Searching crystals that contain sulfur for a wanted minimum direct gap

The task here is to pick out, from 9 crystals that contain sulfur, one with a minimum direct gap of 1.269 eV to within 0.090 eV. The minimum direct gap is calculated one crystal after another, using PBEsol in GPAW. Structures: relaxed earlier with r2SCAN, then used as they were. The mean atomic mass is already known for each candidate:

```
candidate	structure	mean atomic mass (u)
Mg4Se3S	P-6m2	46
BeSO4	I-4	18
Zn2BeSeS2	P3m1	47
AgSbSeS	R3m	85
MgAg2HgAs2S6	P1	65
ZnBeS2	R3m	35
CuBSeS	P-4	46
HgGeS	P3m1	102
Pb3Se2S	C2/m	135
```

Among crystals that contain sulfur, a higher mean atomic mass has mostly gone with a smaller minimum direct gap in earlier results, so the search uses that as a guide. First candidate: Mg4Se3S. Its minimum direct gap comes out at 2.125 eV. That's too high, so next is a crystal with a higher mean atomic mass: MgAg2HgAs2S6, at 65 u. It gives 1.456 eV. Too high. Going to a higher mean atomic mass, I picked AgSbSeS (85 u), which gives 0.946 eV. Nothing found after three runs. The goal was 1.269 eV, and the results point to a mean atomic mass somewhere between 65 u and 85 u. No candidate left to try sits in that range. The nearest value came from MgAg2HgAs2S6, with 1.456 eV.